The aim is to identify, among 10 crystals of space group P-1, a crystal with an effective hole mass within 0.1 mₑ of 1.0 mₑ. The effective hole mass is obtained with PBEsol in VASP for a single candidate at a time. Previous calculations have established the minimum direct gap of all candidates. The values are collected in the table that follows.

```
candidate  minimum direct gap (eV)
PdPtAs4                       0.63
HfTiSn2O8                     2.03
ZrSi2GeO8                     2.53
CsSb2Se4                      1.19
HfSi2GeO8                     2.72
TiSi2GeO8                     1.70
K2SnSe3                       1.61
TiSiSn2O8                     1.99
Zr7P4O8                       0.77
Li2TiZnH8                     1.18
```

The choice follows a trend seen in earlier results for crystals of space group P-1, in which a larger minimum direct gap mostly goes with a larger effective hole mass. TiSi2GeO8 is calculated first and gives 1.5 mₑ. The value lies above the target. The search therefore turns to Zr7P4O8, whose minimum direct gap of 0.77 eV is smaller, and obtains 1.0 mₑ. With 1.0 mₑ, Zr7P4O8 reaches the target after two runs.